**The share of Nb replaced by Zr that gives BaNb2PbO6 (P4/mmm) a chosen lattice parameter c**

At which share of Nb replaced by Zr does the lattice parameter c of BaNb2PbO6 (P4/mmm) reach 8.3179 Å? A deviation of 0.0100 Å is allowed. The runs use PBEsol in Quantum ESPRESSO 7.5. The settings at which a calculation may be performed are restricted to 0, 25, 50, 75 and 100 %.

A first calculation at 50 % gives 8.2136 Å.

The value is too low. With one run, the direction is open. A second run at 100 % yields 8.3227 Å.

This is within the tolerance. The search ends here.

The runs can be interpolated. They place the exact value of 8.3179 Å near 97.8 %.